Which of 14 crystals that contain zinc has a Young's modulus of 197.1 GPa, within 6.0 GPa? I calculate the Young's modulus candidate by candidate with SevenNet-l3i5 in SevenNet 0.13.0. The table below lists the formation energy of each candidate, taken from earlier calculations.

| candidate | structure | formation energy (eV/atom) |
|---|---|---|
| ZnTe | P6_422 | −0.3319 |
| MgZnAl4O8 | F-43m | −2.8091 |
| Zn4CdSnO6 | Cm | −1.2410 |
| MgZnGa4O8 | F-43m | −1.9541 |
| ZnAl4CdO8 | F-43m | −2.5200 |
| ZnCu2GeTeSe3 | P1 | −0.3201 |
| MgZnIn4O8 | F-43m | −1.7022 |
| ZnCdO2 | P-4m2 | −1.1944 |
| ZnCd4HgTe3Se3 | Cm | −0.4680 |
| ZnHgSeS | R3m | −0.4373 |
| ZnCd2CuO4 | P3m1 | −0.9051 |
| Ba3MgZn2B3O9F3 | R3 | −2.7172 |
| ZnCdCu2O4 | Pm | −0.7533 |
| Y2ZnPt | P4/mmm | −0.8308 |

Earlier results for crystals that contain zinc show that those with a higher formation energy mostly have a lower Young's modulus. I use this to guide the choice of the next candidate.

The first candidate is ZnCu2GeTeSe3, which gives 53.4 GPa. The last value is too low. I continue with MgZnGa4O8, whose formation energy of −1.9541 eV/atom is lower, and get 185.4 GPa. With the result below the target, I go to a lower formation energy and calculate ZnAl4CdO8 (−2.5200 eV/atom). It gives 197.6 GPa. The result is close enough to 197.1 GPa, so this crystal is my answer.